Which of the crystals of space group I-4m2 has the wanted elastic constant C33?

Here it is shown how one of 15 crystals of space group I-4m2 can be found with an elastic constant C33 within 10 GPa of 202 GPa. Each calculation is made with MACE-MPA-0 in MACE and covers a single candidate. The mean nearest-neighbour distance of each candidate is known from earlier calculations and is listed in the following table.

| candidate | mean nearest-neighbour distance (Å) |
|---|---|
| NbSi2BiO8 | 1.755 |
| BaNiCuP2 | 2.510 |
| GaIn2AsP2 | 2.522 |
| LaTi2TaO8 | 1.899 |
| Ge4Pb | 2.547 |
| NaLu2AgO4 | 2.253 |
| LuTaO4 | 2.021 |
| AlGa2N3 | 1.935 |
| Mg2HgTe2Se | 2.743 |
| Cu2AgRu | 2.669 |
| Al4GaAs3P2 | 2.431 |
| HfGeO4 | 1.949 |
| TiVO4 | 1.946 |
| SiGeO4 | 1.805 |
| In3SbN2 | 2.324 |

For crystals of space group I-4m2, the mean nearest-neighbour distance and the elastic constant C33 have mostly moved in opposite directions in earlier results: a larger mean nearest-neighbour distance went with a lower elastic constant C33. The next candidate is chosen on this basis.

First, SiGeO4 is calculated, and a value of 246 GPa is found.

The result lies above the target. For this reason AlGa2N3 is taken next, as its mean nearest-neighbour distance is larger (1.935 Å). A value of 234 GPa is obtained.

If a straight line is drawn through the last two results, the target is expected at a mean nearest-neighbour distance of about 2.282 Å. The closest candidate left is NaLu2AgO4 (2.253 Å), for which 130 GPa is obtained.

By a linear estimate through the last two points, a mean nearest-neighbour distance of about 2.033 Å would be needed. Of the candidates not yet calculated, LuTaO4 comes nearest, at 2.021 Å, and its result is 207 GPa.

Since the result is close enough to the target, 202 GPa, this crystal is taken as the answer.